There are 9 films with (010) faces that contain germanium to choose from, and the goal is a surface energy of 0.868 J/m² within 0.030 J/m². Candidates are calculated in turn with CHGNet 0.3.0 in the chgnet package.

The mean nearest-neighbour distance of each candidate is already known from earlier calculations:

| candidate | crystal structure | film | mean nearest-neighbour distance (Å) |
|---|---|---|---|
| PdGe(010) | Pnma | 5.4 Å | 2.52 |
| Si2GeN4(010) | P2_1/m | 7.4 Å | 1.72 |
| Si4GeC3(010) | Cm | 6.4 Å | 1.91 |
| TiSiGe(010) | Fdd2 | 10.7 Å | 2.61 |
| Ge2TeSe(010) | Cm | 8.1 Å | 2.69 |
| CoNiGe2(010) | Pmn2_1 | 10.5 Å | 2.35 |
| HfGe2(010) | Cmcm | 14.7 Å | 2.71 |
| NiPtGe2(010) | Pmn2_1 | 11.2 Å | 2.44 |
| PtIrSiGe(010) | P2_1/m | 3.6 Å | 2.39 |

Earlier results for films with (010) faces that contain germanium show that those with a larger mean nearest-neighbour distance mostly have a lower surface energy. That guides the choice of the next candidate.

The search begins with HfGe2(010), which gives 0.648 J/m².

Since the value falls short, a candidate with a smaller mean nearest-neighbour distance comes next. That is TiSiGe(010) (2.61 Å), which gives 0.872 J/m².

With this result inside the tolerance, the search is complete after two runs.